The task: among 12 crystals of space group Pmmm that contain sulfur, find one with a lattice parameter a of 4.25 Å, within 0.05 Å. Each candidate takes a MACE-MPA-0 calculation in MACE 0.3.16, run one after another.

For guidance we use the mean atomic mass, which is known for all candidates:

```
candidate,mean atomic mass (u)
MgCuSO,33.98
PdPtS2,91.41
CuPbSO,79.70
YCd4SbS3O,77.25
ZrHfSiSnS8,56.08
SiGeSn2S8,49.55
Si2GeSnS8,42.00
CaMgSO,28.11
Zr3HfS8,59.05
Cd3Hg3Te5S,134.09
W3SO12,48.47
ZrHf3S8,73.60
```

Earlier results for crystals of space group Pmmm that contain sulfur show that those with a higher mean atomic mass mostly have a larger lattice parameter a. We use this to guide the choice.

1. The first candidate is MgCuSO, with a lattice parameter a of 3.34 Å.
2. The result is below the target, so we move to a higher mean atomic mass. The crystal PdPtS2, at 91.41 u, gives 3.51 Å.
3. Too low. We pick a crystal with a higher mean atomic mass, Cd3Hg3Te5S (134.09 u), and get 4.26 Å.

This crystal meets the target within the tolerance, and the search ends after three runs.